**The electron affinity of films that contain oxygen: selection of a crystal with the wanted value**

The search covers 10 films that contain oxygen, with a target electron affinity of 4.393 eV and a tolerance of 0.060 eV. Calculations are made with PBE in the unnamed code, one candidate at a time.

Earlier calculations give the following values of band gap for the candidates.

| candidate | crystal structure | film | band gap (eV) |
|---|---|---|---|
| Sc2TaNbO8(010) | Cmmm | 3.5 Å | 2.16 |
| MgZn3CdCuO6(10-10) | – | 10 Å, Cu at the surface | 0.41 |
| ZnAlInO4(11-20) | R3m | 6.6 Å | 1.74 |
| Al2O3(100) | Pbcn | 7.1 Å | 3.96 |
| MgSnO3(11-20) | R-3 | 8.0 Å | 1.34 |
| LiLa2RuO6(010) | P2_1/c | 5.8 Å | 0.64 |
| InHO2(100) | Pmn2_1 | 11.7 Å | 1.49 |
| ZrTi3O8(010) | Cmmm | 10.0 Å | 1.55 |
| LiTaO3(11-20) | R3c | 7.8 Å | 3.16 |
| GaInO3(0001) | R-3 | 19.1 Å | 1.54 |

For films that contain oxygen, earlier calculations indicate that the electron affinity is mostly smaller where the band gap is larger. Candidates are selected with this in mind. The first candidate is Sc2TaNbO8(010), with an electron affinity of 4.228 eV. This is too low, so a crystal with a smaller band gap is taken next: ZrTi3O8(010), with 1.55 eV. It gives 5.533 eV. The linear estimate based on the last two results is a band gap of 2.08 eV. ZnAlInO4(11-20), with 1.74 eV, is the closest candidate left, and 4.489 eV is obtained. For the target of 4.393 eV, the search was concluded without a result. It is inferred from the computed values and the search rule that a band gap between 1.74 eV and 2.16 eV would be needed. No untried candidate is found in that window. The closest computed value, 4.489 eV, belongs to ZnAlInO4(11-20).